The aim was to find which of 11 crystals of space group P-3 had a band gap of 3.5 eV, within 0.1 eV. The band gap was calculated with PBEsol in VASP for one candidate at a time. Previously calculated values of the formation energy for the candidates were as follows.

```
candidate     formation energy (eV/atom)
BaIn2Si2O8                        -2.415
Na2SnAs2S6                        -0.561
K2ZrSb2S6                         -0.986
SrGa2Ge2O8                        -2.077
BaGa2Si2O8                        -2.623
BaLi2MgAs2O8                      -2.141
K2HfSb2S6                         -0.991
Na2TeO3                           -1.510
K2TiSb2S6                         -0.907
Cs2Sn2Pb2O7                       -1.480
K2SnAs2S6                         -0.627
```

For crystals of space group P-3, previous results indicated that the formation energy and the band gap mostly moved in opposite directions, those with a higher formation energy having a smaller band gap. This informed the selection.

The first candidate was SrGa2Ge2O8, whose band gap came out as 3.0 eV.

To raise the result, a candidate with a lower formation energy was selected, namely BaIn2Si2O8 (-2.415 eV/atom). It gave 3.1 eV.

The value lay below the target, so the search moved to a lower formation energy. For BaGa2Si2O8, with -2.623 eV/atom, the calculation gave 4.2 eV.

The search, which comprised three runs in total, did not produce the wanted crystal. Its guiding rule and the results obtained up to that point required a formation energy from -2.623 eV/atom to -2.415 eV/atom, and no remaining candidate met this condition. The nearest result, 3.1 eV, belonged to BaIn2Si2O8.